## BaTiO3 (cubic perovskite): adjusting isotropic strain to reach a set pressure

Goal: a pressure of -3.22 GPa (within 0.50 GPa) for BaTiO3 (cubic perovskite), reached by changing the isotropic strain. Calculations were done with LDA in the unnamed code. Calculations could be set up at +0.6, +1.2, +2.4 and +3 % and at no other settings.

Starting at +2.4 %, we obtained -11.87 GPa. Because compressing the lattice raises the pressure and the last result was too low, the next setting followed directly: +0.6 %. Its run gave -3.38 GPa. It lay within the tolerance, and the search stopped there.